Among 8 crystals of space group R3, we search for one with an effective electron mass of 0.309 mₑ within 0.010 mₑ, calculating each candidate separately with AM05 in SIESTA 5.4.2. All structures used here had first been relaxed with PBE. For each candidate, the band gap was already available from earlier calculations:

| candidate | band gap (eV) |
|---|---|
| ScAlBi2O6 | 2.889 |
| AlInO3 | 2.158 |
| NaLiTa2O6 | 3.191 |
| AlGaO3 | 3.522 |
| HfZn2SnO6 | 2.509 |
| YAl4Ga2InO12 | 2.714 |
| ZnCdSn2O6 | 0.997 |
| MgCdSn2O6 | 1.483 |

Among crystals of space group R3, a larger band gap has mostly come with a larger effective electron mass in earlier results. The search used this to decide which candidate to try.

For the first candidate, HfZn2SnO6, the result is 0.279 mₑ. The result is below the target, so we choose a crystal with a larger band gap, namely YAl4Ga2InO12 (2.714 eV). It gives 0.312 mₑ. This crystal is therefore the one the search was looking for.